At which biaxial strain in the (001) plane does the density of Al8Ni2CuAgPt4 (Imm2) come to 9.41 g/cm³, within 0.01 g/cm³? We find out with PET-OMat-S in UPET. The runs exist for 0, +1, +2 and +3 %, and for no other settings.

The search starts at 0 %, with a result of 9.47 g/cm³. Physics points the way here: stretching a crystal usually lowers its density. With the value too high, we pick +1 %. The result is 9.42 g/cm³. That is close enough to 9.41 g/cm³, and we stop here after two runs.